The task is to pick from 16 crystals that contain aluminium the one whose density is 1.94 g/cm³, to within 0.20 g/cm³. Each candidate in turn is calculated with PBE, using the unnamed code.

The mean atomic mass is already known for each candidate.

| candidate | structure | mean atomic mass (u) |
|---|---|---|
| AlH4 | P6/mmm | 6.20 |
| Ta5AlB2 | I4/mcm | 119.17 |
| AlIn3Sb2 | P4/mmm | 102.49 |
| TiAl3 | Pmm2 | 32.20 |
| ScAl5N6 | Pmmm | 21.99 |
| NbAl2 | P4/mmm | 48.96 |
| TiAl6Ni5 | P4/mmm | 41.94 |
| NbAl4N3 | Im-3m | 30.36 |
| La2AlN2 | I4/mmm | 66.56 |
| AlB2As3 | P4/mmm | 45.56 |
| Al3H2 | P-62m | 16.59 |
| Al3BAs4 | P-43m | 48.93 |
| Ti4AlC3 | P6_3/mmc | 31.81 |
| AlNi3 | P-6m2 | 50.77 |
| Al2GaP2 | P4/mmm | 37.13 |
| Al3Co2Ru | P4/mmm | 49.98 |

For crystals that contain aluminium, earlier results show that a higher mean atomic mass mostly goes with a higher density. This guides the choice.

1. Starting with Ti4AlC3, we obtain 4.36 g/cm³.
2. This lies above the target. We move to a lower mean atomic mass and pick AlH4 (6.20 u). It gives 1.17 g/cm³.
3. With a straight line through the last two results, we expect the target near a mean atomic mass of 12.38 u. We take Al3H2 (16.59 u) and get 1.87 g/cm³.

This crystal fits. No further candidate is needed.